Tuning the minimum direct gap of InSb3S6 (R3m) through the shear strain between [11-20] and [1-100]

I looked for the shear strain between [11-20] and [1-100] at which InSb3S6 (R3m) has a minimum direct gap of 0.35 eV, within 0.01 eV. The runs used PBE+D3(BJ) in Quantum ESPRESSO 7.5. Keep in mind that the settings are limited to 0, +2.25, +4.5 and +6.75 %.

At 0 %, the result was 0.42 eV. My first run was at an end of the range. The value came out too high. That leaves settings on one side only, so I moved to +4.5 %. It gives 0.38 eV. A linear estimate from the last two runs puts the target near +7.9 %. I used +6.75 %, the closest setting available. The result was 0.33 eV. No setting hits the target. +4.5 % and +6.75 % sit next to each other, and 0.35 eV falls between their results. Neither is close enough. The best is +6.75 % at 0.33 eV. Linear interpolation puts the target at about +5.9 %.